**Finding the biaxial strain in the (001) plane that gives SiSn3O8 (Immm) the wanted minimum direct gap**

I need the biaxial strain in the (001) plane at which SiSn3O8 (Immm) has a minimum direct gap of 1.147 eV, with a tolerance of 0.020 eV. To find it I ran PBEsol calculations in Quantum ESPRESSO 7.5 at several settings. For this check, calculations are possible at 0, +0.75, +1.5 and +2.25 % only, and I cannot add intermediate settings.

At 0 % the result is 1.407 eV.

The first run was at the end of the setting range, and its value was too high. With only one direction left, I moved to +0.75 %, which gave 1.272 eV.

A straight line through the last two runs reaches the target at about +1.44 %. The nearest available setting is +1.5 %, which gives 1.137 eV.

The result is within tolerance of the target, so no further runs are needed. Total: three runs.